Finding the biaxial strain in the (010) plane that sets the minimum direct gap of NbPb2BiO6 (Amm2)

The target is a minimum direct gap of 2.25 eV for NbPb2BiO6 (Amm2), with a tolerance of 0.01 eV. The biaxial strain in the (010) plane is varied, and each setting is calculated with r2SCAN in VASP. Only the values -3, -2, -1 and 0 % can be sampled in the calculations.

We start at 0 %. The result is 2.17 eV. Run one used the outermost setting, and the value came out too low. The remaining settings are all on one side. The search moved to -2 %. This run gave 2.29 eV. The last two runs, joined by a straight line, point to about -1.3 %. At -1 %, the nearest available setting, the result is 2.25 eV. The value is within the tolerance. No further runs are needed. The search took three runs.